Search over biaxial strain in the (11-20) plane for a target density of states near the Fermi level in Y (hcp)

Objective: a density of states near the Fermi level of 1.998 states/eV per atom ± 0.006 states/eV per atom for Y (hcp), reached by adjusting the biaxial strain in the (11-20) plane. Method: PBEsol, run in Quantum ESPRESSO 7.5. Calculations are restricted to the settings -1.5, -0.75, 0, +0.75 and +1.5 %.

A first run at 0 % gives a value of 1.944 states/eV per atom.

Since the value is too low and one run does not show the trend, the next run is at -0.75 %. Result: 1.917 states/eV per atom.

The last two runs, joined by a straight line, point to roughly +1.50 %. Run at +1.5 %: 2.002 states/eV per atom.

The search ends here, since the result is close enough to the target. Total: three runs.